The exercise asked at which biaxial strain in the (100) plane the strain normal to the plane of InB2N3 (Cmc2_1) reached -0.460 %, within 0.070 %. Calculations with PET-OMAD-S in UPET 0.3.1 were used to answer it. Runs could be carried out only at -1.5, -0.75, +0.75 and +1.5 %, so the search was restricted to these settings.

We began at +0.75 % and obtained -0.313 %.

At this stage the value was too high. It is known that a crystal that is stretched in a plane usually gets thinner across it. The search therefore continued with +1.5 %, and the result was -0.679 %. We found that the target of -0.460 % fell between the results for +0.75 % and +1.5 %, which were adjacent settings. Neither was within the tolerance. The best available setting was therefore +0.75 %, with -0.313 %, and a straight line between the two results suggested about +1.05 %.